Calculations with LDA in VASP 6.6.1 determine the share of Zn replaced by Mg at which the effective electron mass of Zn4TeSe3 (Cm) comes to 0.155 mₑ, within 0.005 mₑ. Runs are available only at 0, 37.5, 62.5, 75 and 100 %.

At 0 %, the first result is 0.092 mₑ. The starting setting lay at the limit of the range, and its value was below the target. All remaining candidates lay on one side of it. 37.5 % was tried next and gave 0.125 mₑ. A straight line through the last two runs reaches the target at about 72 %. The nearest available setting, 75 %, gives 0.168 mₑ. A linear estimate from the last two results puts the target near 64 %. The closest setting is 62.5 %, which gives 0.154 mₑ. This is within the tolerance. The search ends after four runs.

Below, each run appears in the order in which it was made.

| share replaced (%) | electron mass (mₑ) |
|---|---|
| 0 | 0.092 |
| 37.5 | 0.125 |
| 75 | 0.168 |
| 62.5 | 0.154 |